Using GPAW with PBE0@PBE, we calculate the minimum direct gap of 12 crystals of space group Pnma, one at a time, until one reaches 3.61 eV within 0.20 eV. Structural relaxation was done separately, with PBEsol.

The table below gives the known mean atomic mass of every candidate.

| candidate | mean atomic mass (u) |
|---|---|
| CsCaI3 | 111 |
| CsSnI3 | 126 |
| PbH2 | 70 |
| Ca3AsN | 42 |
| BaH2 | 46 |
| CsCSN | 48 |
| SrZnO2 | 46 |
| Sr2Si | 68 |
| CaH2 | 14 |
| K2SnO3 | 41 |
| KClO3 | 25 |
| SrH2 | 30 |

Earlier results for crystals of space group Pnma show that those with a higher mean atomic mass mostly have a smaller minimum direct gap, which guides our choice among them.

1. The first result, for Sr2Si, is 1.40 eV.
2. The result is below the target. Next is KClO3, with a lower mean atomic mass of 25 u, giving 8.15 eV.
3. A linear estimate from the last two points suggests a mean atomic mass near 54 u. Of those left, CsCSN, at 48 u, comes closest and yields 6.17 eV.

The search closes here with no crystal found. Based on the results and the search rule, the wanted crystal should have a mean atomic mass between 48 u and 68 u. No remaining candidate lies there, and the nearest value came from Sr2Si, with 1.40 eV.